At which biaxial strain in the (110) plane does the density of Si5GeN8 (I-4) reach 3.862 g/cm³, within 0.010 g/cm³? This is answered with SevenNet-l3i5+D3(BJ) calculations in SevenNet. The available settings are -2, -1, 0, +1 and +2 %. Runs at other values are not possible.

At 0 % the result is 3.916 g/cm³. The value so far is too high. Since stretching a crystal usually lowers its density, the next setting should lie on the side that corrects this, so the next run uses +2 %. It gives 3.806 g/cm³. Drawing a straight line through the last two points puts the target near +1.0 %. We run at +1 %, the closest setting, and get 3.860 g/cm³. This is within the tolerance, so the search stops here.

The following table sets out each of these runs in the order in which it was made.

| strain (%) | density (g/cm³) |
|---|---|
| 0 | 3.916 |
| 2 | 3.806 |
| 1 | 3.860 |